An electron affinity of 4.105 eV, within 0.100 eV, is sought among 10 films with (110) faces. The electron affinity of each candidate is obtained separately from a vdW-DF-cx calculation in SIESTA 5.4.2. The geometries are taken from an earlier relaxation carried out with PBE. For each candidate the band gap is already known from earlier calculations, and these values are collected in the following table.

| candidate | crystal structure | film | band gap (eV) |
|---|---|---|---|
| HfGeTe4(110) | Cmc2_1 | 11.5 Å | 0.50 |
| BP(110) | – | 10 Å, P at the surface | 0.52 |
| Y2Si2O7(110) | C2/m | 5.4 Å | 3.78 |
| B3AsP2(110) | – | 10 Å, As at the surface | 0.63 |
| SiGeO4(110) | C222_1 | 10.2 Å | 3.94 |
| AgPS3(110) | C2/m | 22.6 Å | 1.39 |
| Li2Te(110) | antifluorite | 11.5 Å | 2.97 |
| Na2HgO2(110) | I4/mmm | 9.8 Å | 1.87 |
| B3P2N(110) | – | 10 Å, N at the surface | 0.73 |
| Al2O3(110) | C2/m | 11.4 Å | 3.18 |

Within films with (110) faces, previous results suggest that a larger band gap usually comes with a smaller electron affinity, so the band gap serves as a guide.

Starting with BP(110), the calculation gives 5.003 eV.

That is too high, so a crystal with a larger band gap is chosen next: Na2HgO2(110), whose band gap is 1.87 eV. It gives 2.646 eV.

The last two results, taken on a straight line, point to a band gap of about 1.03 eV, so B3P2N(110) is chosen, whose band gap of 0.73 eV is closest among those left. It gives 4.259 eV.

To bring the result down, a crystal with a larger band gap is needed, and AgPS3(110), with a band gap of 1.39 eV, gives 4.110 eV.

With this the result falls inside the tolerance, which identifies the crystal that was looked for.